We want the biaxial strain in the (100) plane at which In3Au2Pd (Cmmm) has a mean nearest-neighbour distance of 2.7129 Å. A deviation of up to 0.0010 Å is acceptable. The calculations use PBEsol in VASP. Only the settings -3, -2, -1 and 0 % are available for the calculations.

At 0 %, the calculation gives 2.7424 Å. The value so far is too high. We know that stretching a crystal usually moves its atoms apart. This tells us which side to search. The next setting is −1 %, and it gives 2.7395 Å.

That step was in the right direction, but too short. The next run is at −3 %. It yields 2.7130 Å. This lies within the tolerance, so we are done.